Finding the biaxial strain in the (0001) plane that gives SnO2 (P6_3mc) the wanted maximum zone-centre phonon frequency without LO shift

We looked for the biaxial strain in the (0001) plane at which the maximum zone-centre phonon frequency without LO shift of SnO2 (P6_3mc) comes to 489 cm⁻¹, give or take 2 cm⁻¹. All runs were done with PBE+D3(BJ) in VASP. The available runs cover 0, +1.5, +3 and +4.5 %, and nothing in between or beyond.

At 0 %, the first result is 538 cm⁻¹. An extreme setting was tried first. The value there is too high. Only one direction is left open. Setting +3 % is run next. It yields 504 cm⁻¹. A straight line through the last two runs reaches the target at about +4.3 %. The nearest available setting is +4.5 %, which gives 489 cm⁻¹. It is within the tolerance, so the search is done after three runs.